## Finding a crystal of the desired effective electron mass among sheets that contain selenium

In this section, 14 sheets that contain selenium were searched for one with an effective electron mass of 0.892 mₑ to within 0.030 mₑ. The runs were made one after another with PBEsol in VASP.

The table below lists the band gap of the candidates, taken from earlier calculations.

```
candidate      band gap (eV)
HgSbSe2S                0.76
GeSn2Se4S2              0.49
SrBiSe2F                0.73
Mo4Te4SeS3              1.23
As4Se5S                 0.67
BiSb3Te4SeS             0.63
Ge5SnTe3Se3             0.63
In4Se3S                 1.69
AlGaTl2Te2Se2           0.76
AgBiP2Se6               1.41
Na2SnH6Se6              1.93
BiSb5Te7Se2             0.55
P2Se3                   1.78
As2Se2S                 1.51
```

Among sheets that contain selenium, a larger band gap had mostly gone with a larger effective electron mass in earlier results. The choice of candidates followed this trend. Starting with As2Se2S, the calculation gave 0.812 mₑ. This was too low, so a crystal with a larger band gap was taken next: P2Se3, whose band gap was 1.78 eV. It gave 0.896 mₑ. With this, the crystal in question had been found, and the search concluded.